Calculations with PET-MAD-S 1.6+D3(BJ) in UPET 0.3.1 were used to determine the biaxial strain in the (001) plane at which Bi2Sb2Te3Se3 (Pm) attains a mean nearest-neighbour distance of 2.8942 Å, within 0.0007 Å. Only the settings -1.5, -1, -0.5 and 0 % are accessible in the present set of runs.

A first calculation at -1 % results in 2.8961 Å. At this stage the result was too high. It is known that stretching a crystal usually moves its atoms apart, so -1.5 % was chosen next, giving 2.8927 Å. No setting reached the target of 2.8942 Å. The neighbouring settings -1.5 % and -1 % bracket it, but neither result lies within the tolerance. The closest is -1.5 %, with 2.8927 Å, and linear interpolation between the two results places the target at about -1.28 %.